### Finding the biaxial strain in the (001) plane at which Zn2HgSn3P6 (P-4m2) reaches a target in-plane stress

At which biaxial strain in the (001) plane does the in-plane stress of Zn2HgSn3P6 (P-4m2) reach −1.37 GPa, within 0.30 GPa? This question is answered by calculations with PBE in VASP. The setup permits calculations at -3, -1.5, +1.5 and +3 %, and no other values can be chosen.

Starting at +3 %, the value comes out as 2.54 GPa.

It is known that more stretching needs more tensile stress. With the present value too high, the search therefore continues with −1.5 %, and the result is −1.45 GPa.

Since this is within the tolerance, the search is complete.

Exactly −1.37 GPa would be expected at about −1.41 %, by interpolation between the runs.